The goal is a volume per atom of 11.99 Å³ for Ca2TiSnO6 (P4/mmm), within 0.04 Å³. We look for the pressure that gives it. The runs use PBEsol in Quantum ESPRESSO 7.5. Nothing between the listed points is computed. The available settings are 0, 3, 6, 9 and 12 GPa.

The first run is at 12 GPa. It gives 11.49 Å³. The value came out too low. What we know is that pressure lowers the volume per atom. So 9 GPa is the sensible next step. It gives 11.64 Å³.

The last two runs define a straight line. That line reaches the target around 2.0 GPa. So we go to 3 GPa, which gives 12.00 Å³. That result falls inside the tolerance. The search ends here, with three runs in total.